Which crystal, of 15 crystals that contain lead, reaches a minimum direct gap of 4.0 eV, within 0.1 eV? Candidates are calculated singly with HSEsol in VASP 6.6.1. Structures had been relaxed with PBE before these calculations. The mean atomic mass of each candidate is already known:

```
candidate,structure,mean atomic mass (u)
Ba2ZrPbO6,P4/mmm,67
MgPbO2,P4/nmm,66
HfTi2Pb3O9,P-3m1,69
ZrTi2Pb3O9,P4/mmm,64
La2HfPbO6,R-3,76
LaTaPb2O6,R3,83
BaTi2PbO6,Pmm2,54
ZnPbSeS,Pmm2,96
CdPbTeSe,R3m,132
ScNbPb2O6,Amm2,65
CsPbI3,Pnma,144
GePb3TeSe3,Cm,132
HfTiPb2O6,Fm-3m,74
ZrTiPb2O6,P4mm,65
ScTaPb2O6,Pmm2,74
```

The choice is guided by earlier results for crystals that contain lead: where the mean atomic mass is higher, the minimum direct gap is mostly smaller.

1. GePb3TeSe3 comes first. Its minimum direct gap is 0.5 eV.
2. The last result is too low. A lower mean atomic mass points to BaTi2PbO6 (54 u), which gives 4.0 eV.

A match. Search finished after two runs.